### The pressure that gives CoNi2RuSi8 (P2/m) a chosen mean nearest-neighbour distance

This search looks for the pressure that brings the mean nearest-neighbour distance of CoNi2RuSi8 (P2/m) to 2.326 Å. A deviation of up to 0.002 Å is accepted. All runs use PBE in VASP. Runs were possible only at the settings 0, 2.5, 5 and 7.5 GPa.

We begin at 0 GPa. The result is 2.338 Å.

The result so far is too high. It is known that pressure usually brings the atoms closer together. The next run therefore uses 2.5 GPa. It gives 2.326 Å. The tolerance is met, and the search stops after two runs.